The task is to pick out, among 10 crystals of space group P-3m1, one with a mean nearest-neighbour distance of 2.4290 Å, within 0.0400 Å. Each candidate is calculated in turn with vdW-DF-C09 in SIESTA 5.4.2.

What is known beforehand is the mean atomic mass of each crystal, listed in the table below.

```
candidate  mean atomic mass (u)
NiH2O2                    18.54
Sn3Se2S                   91.02
FeNi2O3                   36.87
Sn3Te2Se                 115.05
TiTa                     114.41
Ga2Ge2Se5                 75.51
Zn2Ga2S5                  47.83
LiMo3Te6                 106.04
ZrSnSe4                   87.64
La2O3                     65.16
```

In earlier calculations on crystals of space group P-3m1, a higher mean atomic mass has mostly been accompanied by a larger mean nearest-neighbour distance, which gives the search a sensible direction.

1. The search starts with NiH2O2, which gives 1.2051 Å.
2. Being too low, the result points towards a higher mean atomic mass, so Sn3Se2S is tried next. Its mean atomic mass is 91.02 u, and it yields 2.9630 Å.
3. A linear estimate places the target at a mean atomic mass of around 69.00 u, so the next candidate is La2O3, whose mean atomic mass is 65.16 u. It gives 2.4257 Å.

This is within the tolerance of the target value, so this crystal is the answer.